Finding the biaxial strain in the (100) plane that gives TiTaNbCo9 (P4mm) the wanted volume per atom

I want to know at which biaxial strain in the (100) plane the volume per atom of TiTaNbCo9 (P4mm) comes to 11.851 Å³, within 0.020 Å³. To find out, I run MACE-MPA-0 calculations in MACE. The settings at which I am able to carry out runs are -1.6, -0.8, 0, +0.8 and +1.6 %.

My first run is at +0.8 %. The result is 12.103 Å³.

My result is too high at this point. Since stretching a crystal usually gives it more volume, the next setting should be -0.8 %. It gives 11.931 Å³.

The linear estimate from the last two runs puts the target at about -1.54 %. The nearest setting I can use is -1.6 %, and there I get 11.841 Å³.

The result is close enough to the target, so I end the search after three runs.